# Screening crystals that contain titanium by maximum zone-centre phonon frequency without LO shift

Among 14 crystals that contain titanium, one with a maximum zone-centre phonon frequency without LO shift of 575.4 cm⁻¹, within 20.0 cm⁻¹, is sought. Each candidate gets a separate GFN1-xTB calculation in tblite 0.8.0.

The table lists the volume per atom for each candidate, taken from earlier calculations.

| candidate | structure | volume per atom (Å³) |
|---|---|---|
| TiC | P6_3mc | 10.6 |
| Ti5MoC6 | C2/m | 9.8 |
| ZrTi2MoS8 | C2/m | 19.9 |
| Ti2N | CdI2 type | 12.1 |
| LiTi2Se4 | spinel | 19.9 |
| Ti4CN3 | Pmmm | 9.4 |
| Ti5C2N3 | C2/m | 9.5 |
| HfTi3C2N2 | Pmm2 | 9.9 |
| TiGa3N4 | Pm-3m | 10.0 |
| TiSi5N8 | I-4 | 10.4 |
| TiMoSe2S2 | P-6m2 | 18.6 |
| TiNbS4 | Cmmm | 18.6 |
| HfTi3C4 | C2/m | 10.4 |
| Ti4C3N | Pm-3m | 9.7 |

Earlier results for crystals that contain titanium show that a larger volume per atom mostly goes with a lower maximum zone-centre phonon frequency without LO shift. This guides the choice. First calculated is LiTi2Se4: 386.6 cm⁻¹. A smaller volume per atom should raise the result, so Ti2N (12.1 Å³) follows and gives 364.2 cm⁻¹. The result for Ti2N moved away from the target, against the rule of thumb, so the volume per atom is not all that counts. The search goes on. Since the result lies below the target, Ti5C2N3 comes next, with a smaller volume per atom of 9.5 Å³. Its value is 569.2 cm⁻¹. This is the crystal the search was looking for.